For Ba3B2As4 (P2_12_12_1), which pressure brings the band gap to 0.494 eV, within 0.060 eV? Each trial is a PBEsol calculation in the unnamed plane-wave code. The available settings are 0, 2, 4, 6 and 8 GPa. There are no runs at any other setting.

Starting point: 0 GPa, which gives 1.326 eV. We started at one end of the settings and landed too high. So the search continues on the only side left, with 2 GPa, giving 1.105 eV. Draw a straight line through the last two points: it hits the target near 7.5 GPa. We take 8 GPa, the closest setting, and get 0.153 eV. A straight line through the last two runs reaches the target at about 5.9 GPa. The nearest available setting is 6 GPa, which gives 0.473 eV. Inside the tolerance. The search finishes after four runs.

Written out in one place, the runs above in the order they were made:

```
pressure (GPa)  band gap (eV)
0                       1.326
2                       1.105
8                       0.153
6                       0.473
```